The density of states near the Fermi level of Ti2O3 (R-3c) and the strain along [1-100] under uniaxial stress needed to hit the target

To see where the density of states near the Fermi level of Ti2O3 (R-3c) comes to 0.352 states/eV per atom within 0.008 states/eV per atom, I varied the strain along [1-100] under uniaxial stress and calculated each case with r2SCAN in VASP 6.6.1. Any run I do has to be at one of -1.5, 0, +1.5 and +3 %, as no other settings are possible.

I began with +1.5 %, which gave 0.408 states/eV per atom. Since the value was too high and one run says nothing about the direction, I checked −1.5 % too and found 0.499 states/eV per atom.

From a linear estimate based on the last two results, the target should lie near +3.3 %. I ran the closest available setting, +3 %, and got 0.347 states/eV per atom. This meets the target of 0.352 states/eV per atom within the tolerance, and I ended the search after three runs.

Listed in the order I made them, these are all the runs mentioned above.

```
strain (%)  DOS within 0.2 eV of the Fermi level (states/eV per atom)
1.5                                                             0.408
−1.5                                                            0.499
3                                                               0.347
```